For Pt2Mo (Immm), we search for the biaxial strain in the (001) plane that gives a Fermi velocity of 5.23 ×10⁵ m/s within 0.02 ×10⁵ m/s, using PBE in CP2K. Runs exist only at the following settings: -1.2, 0, +1.2 and +2.4 %.

We start at 0 % and obtain 5.14 ×10⁵ m/s. The value lies below the target. A single run cannot tell the direction, so we try -1.2 % next and obtain 5.24 ×10⁵ m/s. This value falls within the tolerance of the target, so the search ends here after two runs. Interpolating between runs puts exactly 5.23 ×10⁵ m/s at about -1.08 %.